At which pressure does the maximum zone-centre phonon frequency without LO shift of YOF (R-3m) come to 487.0 cm⁻¹, within 1.0 cm⁻¹? This is determined here with PBEsol calculations carried out in GPAW. The calculations are possible at the settings 0, 2.5, 5 and 10 GPa and at no others.

At 5 GPa, the first run gives a value of 500.0 cm⁻¹. The value lies above the target. Since one run alone does not indicate the direction to take, a second calculation is done at 10 GPa, which gives 513.1 cm⁻¹. Drawing a straight line through the last two runs places the target near 0.0 GPa. The closest setting that can be used is 0 GPa, and there the result is 486.6 cm⁻¹. This is close enough to the target to end the search, which took three runs in total.